The task is to determine the biaxial strain in the (0001) plane that brings the density of In2AsP (P3m1) to 5.28 g/cm³ within 0.01 g/cm³. All runs use PBEsol in VASP. Only the settings -1, 0, +1 and +2 % can be run.

The first run, at 0 %, gives 5.20 g/cm³. Stretching a crystal usually lowers its density. With the value too low, this points to −1 % as the next setting. Result: 5.28 g/cm³. This satisfies the tolerance, so no further runs are needed. Total: two runs.